We want to know at which share of Sc replaced by Bi the density of Sc2GeTe2Se2 (Pmm2) comes to 5.531 g/cm³, give or take 0.070 g/cm³. The calculations were done with PBE in VASP 6.6.1. I should say that runs are possible at 0, 25, 50, 75 and 100 % and at nothing in between.

The first run, at 100 %, gave 6.553 g/cm³. The first run was at one end of the available settings, and its result came out too high. That leaves only the settings on one side, so the next run used 50 %, which gives 5.806 g/cm³.

The linear estimate from the two latest runs is about 32 %. At 25 %, the nearest setting available, the result was 5.507 g/cm³. This result is close enough to 5.531 g/cm³, so no further runs are needed. The search took three runs in total.